Screening of crystals that contain magnesium for a target band gap

The task is to find, among 10 crystals that contain magnesium, one with a band gap of 2.936 eV within 0.100 eV. Candidates are calculated one by one with r2SCAN in VASP. The geometries used here had been relaxed with PBEsol. The mean atomic mass of the candidates, known in advance, is listed below.

| candidate | structure | mean atomic mass (u) |
|---|---|---|
| Mg2AlIn3O8 | R-3m | 39 |
| Sr3CaMg8 | P3m1 | 41 |
| MgZn4HgO6 | Cm | 49 |
| MgAg | CsCl type | 66 |
| Mg4SiGeO8 | P3m1 | 23 |
| Mg3Zn2CdO6 | P1 | 34 |
| MgZnTe2 | R3m | 86 |
| MgCdAgSn | F-43m | 91 |
| Mg3Pd3As4 | P-43m | 69 |
| GdMg | CsCl type | 91 |

Among crystals that contain magnesium, a higher mean atomic mass has mostly gone with a smaller band gap in earlier results, and the search uses this as a guide. Starting with Sr3CaMg8, the result is 0.000 eV. Too low, so the search moves to a lower mean atomic mass. The choice is Mg4SiGeO8, with 23 u, which gives 4.662 eV. Drawing a straight line through the last two results gives a mean atomic mass of about 30 u. Mg3Zn2CdO6, with 34 u, lies nearest and yields 2.154 eV. The search ends without a match. From the results so far and the rule that guided the search, the wanted crystal should have a mean atomic mass between 23 u and 34 u, yet no untried candidate falls in that range. The closest result was 2.154 eV, for Mg3Zn2CdO6.